**Screening crystals that contain indium for a given band gap**

The goal is a crystal with a band gap of 3.25 eV. A deviation of up to 0.07 eV is accepted. There are 10 crystals that contain indium to choose from. We calculate them one by one with HSE03 in the unnamed plane-wave code. Before these calculations, the structures were relaxed with a different method, PBE. Each candidate is listed below with its known mean atomic mass.

```json
[
  {"candidate": "Ga2In3As3N2", "structure": "Cm", "mean atomic mass (u)": 73.7},
  {"candidate": "In2SbP", "structure": "R3m", "mean atomic mass (u)": 95.6},
  {"candidate": "InAu7O4", "structure": "C2/m", "mean atomic mass (u)": 129.8},
  {"candidate": "In2O3", "structure": "Fdd2", "mean atomic mass (u)": 55.5},
  {"candidate": "GaInN2", "structure": "Pna2_1", "mean atomic mass (u)": 53.1},
  {"candidate": "InB3Sb4", "structure": "R3m", "mean atomic mass (u)": 79.3},
  {"candidate": "Li2GaInO4", "structure": "P-6m2", "mean atomic mass (u)": 32.8},
  {"candidate": "ScGaInSb3", "structure": "I4mm", "mean atomic mass (u)": 99.1},
  {"candidate": "Al2In3N5", "structure": "R3m", "mean atomic mass (u)": 46.8},
  {"candidate": "Sc3AlInN5", "structure": "R3m", "mean atomic mass (u)": 34.7}
]
```

Earlier work on crystals that contain indium shows a trend. A higher mean atomic mass mostly comes with a smaller band gap. The next candidate is chosen with this in mind.

1. For InAu7O4, the first candidate, the band gap is 1.08 eV.
2. Too low. The next candidate should have a lower mean atomic mass. Ga2In3As3N2, at 73.7 u, gives 0.00 eV.
3. This result goes the wrong way. By the rule of thumb, Ga2In3As3N2 should have come closer. Clearly the mean atomic mass is not the only factor. The search continues. Since the result is too low, Sc3AlInN5 comes next. Its mean atomic mass of 34.7 u is lower. The calculation gives 1.83 eV.
4. Since the result is too low, Li2GaInO4 comes next. Its mean atomic mass of 32.8 u is lower. The calculation gives 3.24 eV.

This is the answer. Li2GaInO4 reaches 3.24 eV and meets the target after four runs.